Question: at which pressure does the Fermi velocity of SnSb (P6/mmm) reach 14.369 ×10⁵ m/s, within 0.040 ×10⁵ m/s? We answer it with calculations using r2SCAN in VASP 6.6.1. The available settings are 0, 1.5, 3 and 6 GPa. There are no runs at any other setting.

First run, at 0 GPa: 14.008 ×10⁵ m/s. Too low at an extreme setting means the search can only move one way. The next run uses 1.5 GPa and returns 14.190 ×10⁵ m/s.

A straight line through the last two runs reaches the target at about 3.0 GPa. The nearest available setting is 3 GPa, which gives 14.368 ×10⁵ m/s. Inside the tolerance. The search finishes after three runs.